Among 9 crystals of space group Cm, one with a minimum optical phonon frequency of 43 cm⁻¹ within 3 cm⁻¹ is the goal. We compute the minimum optical phonon frequency candidate by candidate with PET-OMat-S in UPET.

For each candidate, earlier calculations already provide the bulk modulus. The following table summarises these values.

\begin{tabular}{lr}
\hline
candidate & bulk modulus (GPa) \\
\hline
Al5GaAs3P3 & 72.6 \\
GePb3C2 & 58.1 \\
Nb3CrC2 & 208.1 \\
Si2SnC3 & 171.0 \\
TiAlIn4As5P & 53.8 \\
TaNbSb2 & 130.6 \\
CoNiPt2 & 186.0 \\
GePb2C & 39.5 \\
Al2GaIn2P5 & 70.8 \\
\hline
\end{tabular}

Earlier results indicate that, within crystals of space group Cm, the minimum optical phonon frequency is mostly higher where the bulk modulus is higher. This trend guides the selection.

1. We begin with GePb2C and obtain 24 cm⁻¹.
2. That is too low, so the next candidate has a higher bulk modulus: Al2GaIn2P5, at 70.8 GPa. It gives 63 cm⁻¹.
3. The last two results, joined by a straight line, reach the target at a bulk modulus of about 54.7 GPa. Next comes TiAlIn4As5P, the closest left at 53.8 GPa, which gives 43 cm⁻¹.

This meets the target of 43 cm⁻¹, so this crystal is the one sought.